In this section I look for the share of Ga replaced by Al that brings the maximum zone-centre vibration frequency of GaP (zinc blende) to 365.08 cm⁻¹, within 4.00 cm⁻¹, with calculations done in CP2K 2026.2 at the PBE+D4 level. Only the settings 0, 25, 50, 75 and 100 % were available for the runs.

A first run was made at 75 % and gave 444.31 cm⁻¹. Since the value is too high and a single run cannot tell which direction to move in, a second run at 50 % was needed, and it gives 443.90 cm⁻¹. The previous step went the right way without getting far enough, and so the next run at 25 %, further on, gives 437.98 cm⁻¹. Because the last step was in the right direction but too small, 0 % was tried next, further along, and it gives 365.61 cm⁻¹. This meets the target of 365.08 cm⁻¹ within the tolerance, which brought the search to an end.